The task is to find the biaxial strain in the (11-20) plane that brings the volume per atom of Al3P2N (P3m1) to 17.12 Å³, within 0.03 Å³, using r2SCAN in VASP. Our options for the calculation are -1.6, -0.8, 0, +0.8 and +1.6 %. Any answer has to be one of these.

The first run, at −1.6 %, gives 16.51 Å³. With the value too low, and given that stretching a crystal usually gives it more volume, the next setting to try is 0 %. It gives 16.84 Å³. If the change were linear, the target would be at about +1.36 %. Nearest to that is +1.6 %, and the run there gives 17.19 Å³. So the target lies between the results at 0 % and +1.6 %, and we try +0.8 %, in between. That gives 17.02 Å³. So the search ends without a hit. +0.8 % and +1.6 % are neighbours, and 17.12 Å³ falls between their results, but neither is within the tolerance. The closer one is +1.6 %, at 17.19 Å³. A straight line between the two reaches 17.12 Å³ at about +1.27 %.

Below is every run from the steps above, kept in the order they happened.

\begin{tabular}{lr}
\hline
strain (\%) & volume per atom (Å³) \\
\hline
-1.6 & 16.51 \\
0 & 16.84 \\
1.6 & 17.19 \\
0.8 & 17.02 \\
\hline
\end{tabular}